## Finding the biaxial strain in the (001) plane that gives BaAsF (Cmcm) the wanted in-plane stress

This section looks for the biaxial strain in the (001) plane that brings the in-plane stress of BaAsF (Cmcm) to -2.294 GPa within 0.200 GPa. Each run is a PBEsol calculation in the unnamed code. Calculations are limited to this set: -2, -1, +1 and +2 %.

Our starting point is -1 %, with a result of -1.085 GPa. A value that is too high has to be corrected, and because more stretching needs more tensile stress, the correction means going to -2 %. That run gives -2.258 GPa. That falls within the tolerance, so the search is finished.